Target: a lattice parameter c of 29.6176 Å for Cd5Te4Se (I4/mmm), with a tolerance of 0.0300 Å. We vary the pressure and calculate each case with PBEsol in VASP 6.6.1. Any run has to use one of 0, 1, 2, 3 and 4 GPa. Settings in between are not available.

Run one, at 0 GPa: 29.7806 Å.

The current value is too high, and pressure usually shortens the lattice parameters. So the next run uses 2 GPa. The result is 29.4539 Å.

Fit a straight line to the last two results and the target lands at roughly 1.0 GPa. At 1 GPa, the nearest setting, we get 29.6109 Å.

That is inside the tolerance. No further runs are needed.

The table below lists every run described above, in the order they were made.

| pressure (GPa) | c (Å) |
|---|---|
| 0 | 29.7806 |
| 2 | 29.4539 |
| 1 | 29.6109 |